Screening point defects in crystals that contain phosphorus by change in volume per atom

Which of 11 point defects in crystals that contain phosphorus has a change in volume per atom of −8.109 %, within 0.100 %? The change in volume per atom is calculated for one candidate at a time with PET-OMat-S in UPET.

The table lists the distance to the site's neighbours of each candidate, taken from earlier calculations.

| candidate | crystal structure | defect | mean distance to neighbours (Å) |
|---|---|---|---|
| ZnGeAsP | R3m | 25% Al | 2.4458 |
| Ga8As7P | Pm | 6.25% Sn | 2.6223 |
| Ta2AsP | Imm2 | Si-doped, cell of 36 atoms | 2.5854 |
| CsMn2P2 | I4/mmm | 25% Cu | 2.3634 |
| WP2 | Cmc2_1 | Sn-doped, cell of 36 atoms | 2.4352 |
| Cs2Na2PBr | P4mm | 25% Pb | 2.7241 |
| Al3Ga3P2N4 | Cm | Sb-doped, cell of 36 atoms | 2.5453 |
| AlGa2InP4 | P-42m | Ge-doped, cell of 32 atoms | 2.3906 |
| Al2In3AsP4 | Cm | Hg-doped, cell of 30 atoms | 2.5876 |
| Al4As3P | Amm2 | 16.7% C | 2.0323 |
| GaAlP2 | P-4m2 | 25% Fe | 2.3085 |

In earlier results on point defects in crystals that contain phosphorus, the change in volume per atom was mostly larger for those with a larger distance to the site's neighbours. This trend guides the choice.

The first candidate is Si-doped Ta2AsP, with a change in volume per atom of 0.367 %. The result lies above the target. A crystal with a smaller distance to the site's neighbours comes next, Ge-doped AlGa2InP4 (2.3906 Å), and gives 0.054 %. The value is too high. Moving to a smaller distance to the site's neighbours, we take GaAlP2 with 25% Fe, whose distance to the site's neighbours is 2.3085 Å, and obtain −1.362 %. Since the value exceeds the target, we pick Al4As3P with 16.7% C, with a smaller distance to the site's neighbours of 2.0323 Å. Its result is −8.044 %. This is the crystal the search was looking for. It took four runs.